A wanted lattice parameter a for RuBiO3 (P4mm): finding the right pressure

Here it is shown how the pressure can be found at which the lattice parameter a of RuBiO3 (P4mm) equals 3.90 Å to within 0.01 Å. Each run is a calculation with rev-vdW-DF2 in VASP 6.6.1. The choice of settings is limited, since a run can be set up only at 0, 5, 10 and 20 GPa.

A value of 4.07 Å is found in the first run, which is made at 0 GPa. So far the result is too high. It is known that pressure usually shortens the lattice parameters. Accordingly, 10 GPa is tried next, and 3.97 Å is obtained.

If a straight line is drawn through the last two results, the target is reached at about 17.0 GPa. The run is made at the nearest available setting, 20 GPa, and gives 3.90 Å. The result is close enough to the target, 3.90 Å, and no further runs are needed. In total, three runs were made.